## Screening crystals that contain magnesium by formation energy

The search is for a crystal among 11 crystals that contain magnesium whose formation energy is −1.79 eV/atom, within 0.10 eV/atom. Candidates are calculated one at a time with LDA in VASP. For each candidate the mean nearest-neighbour distance is already known from earlier work of this kind and appears in the table that follows.

```
candidate	mean nearest-neighbour distance (Å)
Mg2CdHg2Se5 (I-4m2)	2.5826
MgCd2HgTe4 (Pm)	2.7729
MgAl3GaCdO8 (R3m)	1.9329
CeMg2Cu9 (P6_3/mmc)	2.5167
MgZn3Sn2Se6 (P31m)	2.4944
MgCdSn2O4 (P4mm)	2.1416
MgZnCdO3 (Cm)	1.9821
MgZn2CdO4 (I4/mmm)	2.0672
Mg3Zr3Tl2 (Amm2)	2.9591
Mg2Sc2AlGaO8 (Pm)	1.9264
MgHfSb2 (R-3m)	2.8845
```

The choice of candidates rests on earlier results for crystals that contain magnesium: in these, a larger mean nearest-neighbour distance usually comes with a higher formation energy.

The calculation for the first candidate, MgZn3Sn2Se6, yields −0.50 eV/atom.

This is too high, so a crystal with a smaller mean nearest-neighbour distance comes next: MgZn2CdO4, with a mean nearest-neighbour distance of 2.0672 Å. It gives −1.84 eV/atom.

The result agrees with −1.79 eV/atom within the tolerance, which identifies this crystal as the one sought.